Search for V2O5 (Pmmn): at what strain along [100] under uniaxial stress is the minimum direct gap equal to 1.86 eV, within 0.01 eV? Each run is an LDA calculation in CP2K 2026.2. Runs are available only at -1, 0, +1 and +2 %.

Starting at 0 % gives 1.80 eV. That is too low. One run does not show which way to go. A second run is made at +2 %. It gives 1.64 eV. By a straight line through the last two results, the target lies near −0.8 %. So the next run is at −1 %. It gives 1.86 eV. That is close enough to 1.86 eV. Search done after three runs.